Searching among crystals that contain beryllium for a set value of minimum direct gap

Among 12 crystals that contain beryllium, which one has a minimum direct gap of 1.73 eV? The tolerance is 0.10 eV. Candidates are calculated one after another with PBEsol in GPAW with local orbitals. The atomic positions and cell shapes were taken from a prior r2SCAN relaxation. The known mean atomic mass of each candidate is given in the following table.

| candidate | mean atomic mass (u) |
|---|---|
| CaBe2As2 (P-3m1) | 41.6 |
| NaBeSb (P6_3/mmc) | 51.3 |
| BeSiN2 (I-42d) | 16.3 |
| Zn2BeTeSe2 (P3m1) | 70.9 |
| NaBeBi (P6_3/mmc) | 80.3 |
| ZnBeHgS3 (P3m1) | 61.9 |
| NaBeAs (P6_3/mmc) | 35.6 |
| NaBeP (P6_3/mmc) | 21.0 |
| Zn2BeS3 (P3m1) | 39.3 |
| Be4Te3Se (P-4m2) | 62.2 |
| BeSiN2 (Pca2_1) | 16.3 |
| Be2SeS (I-42d) | 32.3 |

Among crystals that contain beryllium, a higher mean atomic mass mostly goes with a smaller minimum direct gap. The search uses this rule to choose the next candidate.

The first candidate is CaBe2As2. Its minimum direct gap comes out as 1.31 eV.

The result falls short of the target. So we choose NaBeAs, whose mean atomic mass is lower at 35.6 u. Its result is 1.45 eV.

The target is estimated at a mean atomic mass of about 23.6 u by a straight line through the last two points, and NaBeP, with 21.0 u, is the closest remaining choice. It gives 1.75 eV.

This is the crystal that was looked for. No further candidates need to be checked.